Exercise: at which share of S replaced by Se does the density of LiS (P6_3/mmc) reach 1.944 g/cm³, within 0.080 g/cm³? Calculations with r2SCAN in GPAW answer this. The search is restricted to 0, 25, 50, 75 and 100 %, since no other settings can be run.

Start at 75 %: the result is 3.273 g/cm³. This is too high, and one run cannot show which way to go, so a second run is made at 25 %. It gives 2.435 g/cm³. Not far enough yet. The next run, further along at 0 %, gives 1.957 g/cm³. Close enough to 1.944 g/cm³, within the tolerance. Done.